At which strain along [11-20] under uniaxial stress does the minimum direct gap of Ca3Zn6BiAs3P2 (P31m) come to 0.255 eV, within 0.008 eV? This is determined with PBEsol in SIESTA 5.4.2. Prior to these calculations, the structures had been relaxed with PBE. No settings other than -1.6, -0.8, 0, +0.8 and +1.6 % were considered in the runs.

At +0.8 %, the first run yields 0.309 eV.

The value exceeds the target, but the direction of change cannot be told from a single run. A further run at 0 % gives 0.372 eV.

Linear estimation from the last two results gives about +1.49 %. At +1.6 %, the nearest setting available, 0.258 eV is obtained.

With this, the tolerance is satisfied. In total, three runs were made.